We want to find, among 10 crystals of three elements, one with a density of 3.35 g/cm³ give or take 0.20 g/cm³. Each candidate is calculated in turn using VASP with RPBE. To guide the choice, here is the known mean atomic mass of each candidate.

| candidate | mean atomic mass (u) |
|---|---|
| SrTiO3 (cubic perovskite) | 37 |
| MnFe2N2 (P-3m1) | 39 |
| Sr3SnO (Pm-3m) | 80 |
| SrAuSi3 (I4mm) | 74 |
| BPO4 (I-4) | 18 |
| KFeF3 (cubic perovskite) | 30 |
| LaIrSi3 (I4mm) | 83 |
| CsPbCl3 (cubic perovskite) | 89 |
| Ti3AlN (Pm-3m) | 37 |
| ZrReF (P-6m2) | 99 |

Among crystals of three elements, a higher mean atomic mass has mostly gone with a higher density in earlier results, and the search uses this to choose candidates.

To begin, we calculate MnFe2N2 and obtain 6.87 g/cm³.

We need to come down, so we try BPO4, whose mean atomic mass of 18 u is lower. The calculation gives 2.58 g/cm³.

A linear estimate from the last two results points to a mean atomic mass of roughly 22 u. We take KFeF3, at 30 u the nearest one left, and obtain 3.30 g/cm³.

That matches 3.35 g/cm³ within the tolerance, so this crystal is the one, found after three runs.